The question is which biaxial strain in the (111) plane brings the density of CsClO4 (F-43m) to 2.69 g/cm³, with a tolerance of 0.01 g/cm³. It is answered with revPBE calculations in SIESTA 5.4.2. No runs can be made at settings other than 0, +1.2, +2.4 and +3.6 %.

A first run at 0 % yields 2.78 g/cm³. So far the result is too high. It is known that stretching a crystal usually lowers its density. This points to +2.4 % as the next setting, and it gives 2.71 g/cm³. The last two runs define a straight line that meets the target at about +3.1 %. Running at the nearest available setting, +3.6 %, gives 2.69 g/cm³. This run is within the tolerance. No further settings are tried.

The table below lists all runs described above in the order they were performed.

| strain (%) | density (g/cm³) |
|---|---|
| 0 | 2.78 |
| 2.4 | 2.71 |
| 3.6 | 2.69 |